We want the minimum direct gap of Cd3Te2Se (P3m1) to come to 0.27 eV, give or take 0.01 eV, by changing the strain along [0001] under uniaxial stress. Each run is a calculation with LDA in FLEUR. Only the following settings are available for runs: -3.6, -2.4, -1.2 and 0 %.

We begin at 0 % and obtain 0.15 eV.

An initial calculation at the limit of the range gave a value below the target. Only settings in one direction are therefore left, and −2.4 % follows with 0.26 eV. This result is close enough to the target of 0.27 eV, and we stop here after two runs.